For Ti3GeO8 (R3m), the volume per atom should reach 25.12 Å³, give or take 0.20 Å³. The setting varied is the share of Ti replaced by Sn, and each run uses PBEsol in GPAW 26.7.0. Runs are available only at the following settings: 0, 33.3, 66.7 and 100 %.

The first calculation is done at 33.3 % and comes out at 24.62 Å³. Too low so far. To find out which way to move, a second run is done at 66.7 %, with a result of 25.66 Å³. No setting meets the tolerance. The target of 25.12 Å³ lies between the results for 33.3 % and 66.7 %, but neither is close enough. The closest is 33.3 %, with 24.62 Å³. A straight line between the two results reaches 25.12 Å³ at about 49 %.